Searching crystals of three elements for a given minimum direct gap

There are 12 crystals of three elements to choose from, and the goal is a minimum direct gap of 2.6 eV within 0.2 eV. Candidates are calculated in turn with PBEsol in the unnamed code.

The table lists the mean nearest-neighbour distance for each candidate, as obtained in earlier calculations.

```
candidate         structure  mean nearest-neighbour distance (Å)
GaIn5P6                P3m1                                 2.49
HfSiO4                F-43m                                 1.68
In4AsP3                 R3m                                 2.56
BaTiO3                  R3m                                 2.06
Hf3GeO8                Cmmm                                 2.13
BaTiO3                 Amm2                                 2.07
NaIO3                  P6_3                                 1.92
KLuTe2                 R-3m                                 3.13
Al3InAs4              P-43m                                 2.48
Ga2AsP                   Cm                                 2.38
BaTiO3     cubic perovskite                                 2.15
Li2SiF6                P321                                 1.76
```

Earlier results for crystals of three elements show that those with a larger mean nearest-neighbour distance mostly have a smaller minimum direct gap. That guides the choice of the next candidate.

First up is Ga2AsP. Its minimum direct gap comes out at 1.1 eV. That is too low, so the next pick has a smaller mean nearest-neighbour distance: Hf3GeO8, with 2.13 Å. It gives 1.3 eV. The last result lies below the target. Going to a smaller mean nearest-neighbour distance, the choice is NaIO3 with 1.92 Å, giving 4.0 eV. A straight line through the last two results puts the target at a mean nearest-neighbour distance of about 2.03 Å. Of the remaining candidates, BaTiO3 (R3m) comes closest with 2.06 Å, and it gives 2.6 eV. This is close enough to 2.6 eV, and the search ends here after four runs.